Target: a mean nearest-neighbour distance of 2.6768 Å for MgCd2Sn2S5 (Imm2), within 0.0010 Å. To get there, the biaxial strain in the (010) plane is changed and each run is calculated in CP2K with LDA. Calculations are limited to -0.8, 0, +0.8 and +1.6 %.

The first setting tried is +1.6 %, which gives 2.7050 Å. So far the value is too high. Known from physics: stretching a crystal usually moves its atoms apart. Next run uses 0 % and gives 2.6939 Å. Moving further in the same direction, to -0.8 %, gives 2.6770 Å. This meets the target of 2.6768 Å. Search ends.